At which biaxial strain in the (10-10) plane does BN (wurtzite) have a maximum zone-centre phonon frequency without LO shift of 1146.39 cm⁻¹, to within 3.00 cm⁻¹? Calculations with PBEsol in Quantum ESPRESSO are used to answer this. The available settings are -2, -1, 0, +1 and +2 %, and runs at settings in between are not possible.

At −1 %, the first result is 1130.86 cm⁻¹. Since the value is too low and a single run gives no direction, 0 % is tried next, with a result of 1116.41 cm⁻¹. From the last two runs, a straight line puts the target at about −2.1 %. Closest to that is −2 %, with a result of 1146.95 cm⁻¹. Here the result falls within the tolerance around the target 1146.39 cm⁻¹, and the search ends.